## Finding a crystal with a wanted maximum zone-centre phonon frequency without LO shift among crystals that contain hafnium

The question here is which of 9 crystals that contain hafnium has a maximum zone-centre phonon frequency without LO shift of 330.3 cm⁻¹, within 20.0 cm⁻¹. The maximum zone-centre phonon frequency without LO shift is calculated one candidate at a time with SevenNet-l3i5 in SevenNet 0.13.0.

The following table shows the mean nearest-neighbour distance of the candidates, which is known from earlier calculations.

| candidate | mean nearest-neighbour distance (Å) |
|---|---|
| HfMo3O8 (Immm) | 2.046 |
| NaHf2BiO6 (Fm-3m) | 2.225 |
| ZrHfTiN3 (Imm2) | 2.206 |
| HfCo4Mo (F-43m) | 2.517 |
| Hf2In2O7 (C2/m) | 2.004 |
| Mg2ZrHfSi2 (P-3m1) | 2.737 |
| HfGeO4 (F-43m) | 1.779 |
| BaHfAl2O6 (P4/mmm) | 2.007 |
| HfV3O8 (Pmmm) | 1.956 |

Among crystals that contain hafnium, the maximum zone-centre phonon frequency without LO shift has mostly been found to decrease as the mean nearest-neighbour distance becomes larger in earlier results, so this helped decide which candidate to try next. The first calculation is for NaHf2BiO6 and gives 878.4 cm⁻¹. Since the result is above the target, a crystal with a larger mean nearest-neighbour distance is chosen next. This is Mg2ZrHfSi2, whose mean nearest-neighbour distance is 2.737 Å, and it gives 326.4 cm⁻¹. This is within the tolerance of the target, so this crystal is the one that was looked for.